The search covers 12 crystals of four elements. Goal: a minimum direct gap of 3.875 eV, within 0.200 eV. Each candidate is run separately with GLLB-SC in GPAW. All crystals were relaxed with PBEsol first.

Already at hand is the mean atomic mass of every candidate:

| candidate | structure | mean atomic mass (u) |
|---|---|---|
| Al3GaAs2P2 | Pm | 45.31 |
| Sc2GaInO6 | R3 | 37.04 |
| Zn2AlGa3O8 | R-3m | 35.35 |
| AlInSbP | Pmm2 | 73.63 |
| Ge3TeSeS | Cm | 76.09 |
| Al2InAsP2 | P3m1 | 50.94 |
| SnPb4Se4S | C2/m | 129.55 |
| TiSnPb2O6 | P4mm | 67.70 |
| LiInPI | R3m | 69.91 |
| Mg3CdSeS3 | P3m1 | 45.06 |
| Cs2RbKS6 | Cm | 58.27 |
| ZnHgSeS | P3m1 | 94.25 |

Earlier results for crystals of four elements show that a higher mean atomic mass mostly goes with a smaller minimum direct gap. This guides the choice.

AlInSbP comes first, with a minimum direct gap of 0.820 eV. Below target, so Zn2AlGa3O8 is chosen for its lower mean atomic mass of 35.35 u. It yields 5.169 eV. The last two points suggest, on a straight line, a mean atomic mass of about 46.74 u. With 45.31 u, Al3GaAs2P2 is the closest remaining choice, giving 2.204 eV. Joining the last two results by a straight line points to a mean atomic mass of roughly 39.70 u. Sc2GaInO6 lies nearest with 37.04 u and yields 6.501 eV. A straight line through the last two results puts the target at a mean atomic mass of about 42.09 u. Closest among those left is Mg3CdSeS3 (45.06 u), which gives 3.992 eV. With this result, the crystal sought is identified.